For Co3RuSi4 (R3), the volume per atom depends on biaxial strain in the (0001) plane. Which value gives 11.58 Å³, within 0.01 Å³? CHGNet 0.3.0 calculations in the chgnet package decide. The choice of settings is fixed. Calculations can be done at -1.5, -0.75, 0, +0.75 and +1.5 %, and at no other values.

Run one is at 0 %. It yields 11.43 Å³. Here the result is too low. It is known that stretching a crystal usually gives it more volume. Following this, we try +0.75 %. It yields 11.51 Å³. By a straight line through the last two points, the target lies at about +1.41 %. The run at +1.5 %, the nearest setting, gives 11.58 Å³. It meets the tolerance. In total the search took three runs.